Screening crystals of space group Amm2 that contain oxygen for effective electron mass

We seek, among 10 crystals of space group Amm2 that contain oxygen, a crystal whose effective electron mass is 0.845 mₑ to within 0.020 mₑ. Each candidate is calculated in turn using r2SCAN+rVV10 in VASP. All structures had been relaxed with r2SCAN before these calculations were made. Earlier calculations give the following values of band gap for the candidates.

| candidate | band gap (eV) |
|---|---|
| Zr2HfSiO8 | 4.08 |
| ZrSiGe2O6 | 2.92 |
| Zr2HfGeO8 | 3.17 |
| K2NbSbO6 | 1.23 |
| KHf2AsO6 | 3.77 |
| ZrSiPb2O6 | 2.72 |
| KHf2AlO6 | 3.15 |
| ZrSiSn2O6 | 2.33 |
| Sc2TaNbN4O2 | 1.64 |
| KLaHf2O6 | 4.07 |

For crystals of space group Amm2 that contain oxygen, earlier results indicate that the effective electron mass is mostly larger where the band gap is larger. The choice of candidates follows this trend.

1. The first run concerns K2NbSbO6 and gives 0.268 mₑ.
2. The result falls short of the target. We therefore choose KHf2AlO6, whose band gap is larger (3.15 eV), and obtain 0.502 mₑ.
3. This is too low, so a crystal with a larger band gap is tried next: Zr2HfSiO8, whose band gap is 4.08 eV. It gives 0.842 mₑ.

This crystal is the one sought, and the search ends.